Biaxial strain in the (100) plane as a means of setting the mean nearest-neighbour distance of GdTaO4 (P2/c)

We determine the biaxial strain in the (100) plane at which the mean nearest-neighbour distance of GdTaO4 (P2/c) reaches 1.9988 Å to within 0.0007 Å, using PBEsol calculations in VASP 6.6.1. The search is restricted to the discrete settings 0, +1.5, +3 and +4.5 %.

The first calculation, at +1.5 %, gives 1.9898 Å.

The present value is too low. Because stretching a crystal usually moves its atoms apart, the appropriate next setting is +4.5 %, and this yields 1.9993 Å.

This value meets the target within the tolerance, and no further calculations are required.